### Tuning the density of La3In (Cu3Au type) by biaxial strain in the (110) plane

We run the unnamed code with r2SCAN at several values of the biaxial strain in the (110) plane until the density of La3In (Cu3Au type) lies within 0.020 g/cm³ of 6.672 g/cm³. The setup permits runs at -2, -1, 0, +1 and +2 %. No intermediate or further settings enter the calculation.

We begin with a run at −1 %. It gives 6.832 g/cm³. So far the value is too high. We know that stretching a crystal usually lowers its density. The next run therefore uses 0 % and returns 6.749 g/cm³. The last two runs define a line that meets the target at roughly +0.9 %. We take the nearest setting, +1 %, and get 6.666 g/cm³. The result meets the target of 6.672 g/cm³ within the tolerance, so the search stops here.